I want to find, among 9 crystals that contain sodium, one with a transverse speed of sound of 2.59 km/s within 0.04 km/s. Each candidate is calculated separately with PET-OMat-S in UPET. The table below shows the volume per atom for every candidate, taken from earlier calculations.

| candidate | structure | volume per atom (Å³) |
|---|---|---|
| Na5Sb5P6H2 | Cm | 23.71 |
| NaNiO2 | C2/m | 10.23 |
| Cs2NaBiF6 | Fm-3m | 20.34 |
| NaScZn4As4 | P2/m | 20.12 |
| K2NaAlAs2 | Ibam | 28.00 |
| NaHgSb | P4/nmm | 28.73 |
| Na6ZnSe3S | P6_3mc | 24.41 |
| NaZn2AlTe4 | I-42m | 32.26 |
| NaScInHg | P4/nmm | 23.28 |

Earlier results for crystals that contain sodium show that those with a larger volume per atom mostly have a lower transverse speed of sound. I use this to choose the next candidate.

1. I begin with NaNiO2 and get a transverse speed of sound of 3.86 km/s.
2. The result is above the target. Next I try Cs2NaBiF6, whose volume per atom is larger (20.34 Å³), and obtain 1.77 km/s.
3. The value is too low, so the next candidate is NaScZn4As4, with a smaller volume per atom of 20.12 Å³. It yields 2.57 km/s.

The result is within the tolerance, so this is the crystal I wanted.